## Locating the biaxial strain in the (0001) plane at which GeC (wurtzite) attains a target band gap

Using FLEUR at the WC level, we search for the biaxial strain in the (0001) plane at which GeC (wurtzite) attains a band gap of 2.320 eV, to within 0.010 eV. The crystal structures had previously been relaxed with PBEsol. Runs are available exclusively at -1, 0, +1 and +2 %, and no intermediate settings were examined.

The first calculation, at +1 %, gives 2.157 eV. This falls short of the target, and a single run does not indicate the direction of change, so a second run is performed at −1 %, giving 2.315 eV. The target is reproduced within the tolerance, and the search terminates at this point.